From a set of 8 crystals of space group I-4 that contain sulfur, a crystal with a band gap of 2.6 eV is sought, with a tolerance of 0.1 eV. The band gap is computed for one candidate at a time using LDA in GPAW. Prior to these calculations, all structures were relaxed with PBEsol. The following table lists the candidates and their known mean atomic mass.

| candidate | mean atomic mass (u) |
|---|---|
| In2HgS4 | 79.78 |
| Ga2HgS4 | 66.90 |
| LiSiBS4 | 24.87 |
| In2CuAgS4 | 66.16 |
| AlGaCdS4 | 48.19 |
| Tl2CuAgS4 | 88.55 |
| SiGeS4 | 38.16 |
| LiZnPS4 | 33.08 |

The selection of candidates is guided by earlier results for crystals of space group I-4 that contain sulfur, in which a higher mean atomic mass mostly goes with a smaller band gap. For In2HgS4, the first crystal considered, the calculation gives 0.9 eV. Being below the target, this result points to a crystal with a lower mean atomic mass. AlGaCdS4, whose mean atomic mass is 48.19 u, gives 2.3 eV. A straight line through the last two results places the target at a mean atomic mass of about 41.42 u. Of the remaining candidates, SiGeS4 comes closest, at 38.16 u, and gives 2.2 eV. Against the expected trend, SiGeS4 lies further from the target than before. The mean atomic mass evidently does not determine the result alone, and the search proceeds. Being below the target, this result points to a crystal with a lower mean atomic mass. LiZnPS4, whose mean atomic mass is 33.08 u, gives 2.5 eV. This crystal meets the criterion, and no further candidates need to be examined.